Screening of crystals of space group P3m1 for a target longitudinal speed of sound

It was to be determined which of 8 crystals of space group P3m1 has a longitudinal speed of sound of 3.785 km/s within 0.100 km/s. Candidates were calculated one after the other using SevenNet 0.13.0 at the SevenNet-0 level.

The mean atomic mass was available for every candidate in advance and is tabulated below.

```
candidate  mean atomic mass (u)
HfTiSO                       69
InAg2Au                     132
Al2NiCu                      44
Cd6SeS5                      76
CdHgS2                       94
Al3CoNiRh                    50
MgAg                         66
AlCoNi                       48
```

For crystals of space group P3m1, it was found earlier that the longitudinal speed of sound is mostly lower where the mean atomic mass is higher. This trend is used in selecting candidates. HfTiSO was calculated first, yielding a longitudinal speed of sound of 4.428 km/s. The value exceeds the target. Accordingly, Cd6SeS5, whose mean atomic mass is higher at 76 u, was calculated next and yielded 3.702 km/s. This crystal is therefore the one that was sought, and the search is ended.